To find the strain along [001] under uniaxial stress at which Sr2RhS2O2 (Imm2) has a volume per atom of 18.558 Å³ (within 0.010 Å³), I ran PBE calculations in Quantum ESPRESSO. We can run the calculations at -1.5, -0.75, 0, +0.75 and +1.5 % and at no other setting.

I started at -0.75 %, which gives 18.621 Å³.

So far the value is too high. The next setting follows from the fact that stretching a crystal usually gives it more volume, which points to -1.5 %. Its result is 18.556 Å³.

This is close enough to 18.558 Å³, and the search ends after two runs.